### Search over pressure for a target Poisson's ratio of BaSnO3 (cubic perovskite)

Calculations with PBEsol in Quantum ESPRESSO were used to find at which pressure the Poisson's ratio of BaSnO3 (cubic perovskite) came to 0.2748, within 0.0020. The calculations could be set up only at the following settings: 0, 5, 10 and 20 GPa.

A first run was made at 0 GPa, giving 0.2367. Starting from an extreme setting gave a value that was too low. With every remaining setting on one side, 10 GPa was tried next, and the result was 0.2599. A straight line through the last two runs reached the target at about 16.4 GPa. The nearest available setting was 20 GPa, which gave 0.2753. This met the target within the tolerance. In all, three runs were made.